**HgMo4Pb (C2/m): steering its lattice parameter c with the pressure**

At which pressure does the lattice parameter c of HgMo4Pb (C2/m) reach 6.552 Å, to within 0.004 Å? Calculations with PBEsol in GPAW answer the question. The available runs cover 0, 3, 6 and 12 GPa and nothing in between.

We start at 0 GPa and obtain 6.599 Å. The value so far is too high. Since pressure usually shortens the lattice parameters, the next setting to try is 3 GPa, which gives 6.576 Å.

Drawing a straight line through the last two points puts the target near 6.1 GPa. The closest setting we can use is 6 GPa, and it yields 6.554 Å. This result falls inside the tolerance, and the search stops here.